## Minimum optical phonon frequency across crystals of space group P-3m1: finding a suitable candidate

Using PET-OMat-S in UPET, we calculate the minimum optical phonon frequency of 12 crystals of space group P-3m1 one by one until we find a value within 3.00 cm⁻¹ of 102.98 cm⁻¹.

The bulk moduli of the candidates, known from earlier calculations, are as follows:

| candidate | bulk modulus (GPa) |
|---|---|
| NiPd5 | 162.28 |
| Ni2CuAuSn2 | 119.34 |
| Ta4V6GaSi | 182.96 |
| NaLi2LaSb2 | 37.69 |
| VFe2N3 | 173.34 |
| Hf4In2BO | 106.53 |
| Cs2BaHfS4 | 24.49 |
| ScIn2N3 | 171.68 |
| In4CoCu7 | 105.86 |
| CoCu2Au3Sn6 | 78.79 |
| Ni2HgSn | 108.23 |
| HfTa2C3 | 281.09 |

Among crystals of space group P-3m1, a higher bulk modulus has mostly gone with a higher minimum optical phonon frequency in earlier results, and this guides which candidate to try next.

The first candidate is VFe2N3, and its minimum optical phonon frequency comes out at 115.65 cm⁻¹.

Too high. We move to a crystal with a lower bulk modulus, namely NiPd5 (162.28 GPa), which gives 45.30 cm⁻¹.

Too low. We move to a crystal with a higher bulk modulus, namely ScIn2N3 (171.68 GPa), which gives 101.72 cm⁻¹.

This crystal meets the target of 102.98 cm⁻¹ within the tolerance, so it is the one we were looking for, found after three runs.